Finding the share of Zn replaced by Mg that gives Zn3Cd3Se2S4 (P3m1) a target formation energy

The task is to find the share of Zn replaced by Mg at which Zn3Cd3Se2S4 (P3m1) has a formation energy of -0.90 eV/atom, to within 0.02 eV/atom. The calculations use PBEsol in VASP. The available settings are 0, 33.3, 66.7 and 100 %, and no others can be used for a run.

We start at 66.7 % and obtain -0.86 eV/atom. That is too high, and from a single run we cannot tell which way to go. A second run at 0 % gives -0.65 eV/atom.

Since the result moved away from the target, we try the other side at 100 %, which gives -0.96 eV/atom. Between 66.7 % and 100 % there is no further setting to try, and neither of them comes within the tolerance of the target, even though -0.90 eV/atom lies between their results. The closer one is 66.7 %, giving -0.86 eV/atom. Drawing a straight line between the two results, the target is reached at about 80 %.